# Adjusting strain along [100] under uniaxial stress in GeO2 (rutile) until the maximum zone-centre phonon frequency without LO shift matches the target

I want to find the strain along [100] under uniaxial stress at which the maximum zone-centre phonon frequency without LO shift of GeO2 (rutile) reaches 778.0 cm⁻¹, within 0.8 cm⁻¹, using PBE calculations in VASP. I can only run the calculations at -1.6, -0.8, 0, +0.8 and +1.6 %.

The first run, at 0 %, gives 785.9 cm⁻¹. Too high. With a single point I cannot tell the direction, so I tried +0.8 % as well and got 782.2 cm⁻¹.

A straight line through the last two runs reaches the target at about +1.71 %. The nearest setting available is +1.6 %, which gives 778.0 cm⁻¹. Close enough to 778.0 cm⁻¹. Search done.